**The biaxial strain in the (10-10) plane at which NbN (WC type) attains a chosen strain normal to the plane**

For NbN (WC type), we searched for the biaxial strain in the (10-10) plane that brings the strain normal to the plane to 0.8 %, allowing a deviation of 0.1 %, using PBEsol as implemented in VASP. Runs are available at -2.4, -1.2, +1.2 and +2.4 % and at no other settings.

Our first calculation was done at +1.2 %. It yields −0.7 %. The value so far is too low. Since a crystal that is stretched in a plane usually gets thinner across it, the next run moved to −2.4 %, which gave 1.5 %. From a straight line through the last pair of results, the target should be reached near −1.3 %. The nearest setting available to us is −1.2 %, and it yields 0.8 %. This meets the target of 0.8 % within the tolerance, which concludes the search.